WMoN2 (P-3m1): finding the biaxial strain in the (11-20) plane for a given Fermi velocity

We seek the biaxial strain in the (11-20) plane at which WMoN2 (P-3m1) has a Fermi velocity of 7.27 ×10⁵ m/s (tolerance 0.02 ×10⁵ m/s). The Fermi velocity is calculated with PBEsol, using VASP 6.6.1. Only -2, -1, 0, +1 and +2 % may be used as settings for the runs.

The first run, at 0 %, gives 7.42 ×10⁵ m/s.
Since the result exceeds the target and one run gives no direction, we next try −1 % and obtain 7.52 ×10⁵ m/s.
Since the last step went the wrong way, +1 %, on the opposite side, is tried next, giving 7.26 ×10⁵ m/s.
This is within the tolerance of the target, so the search ends here.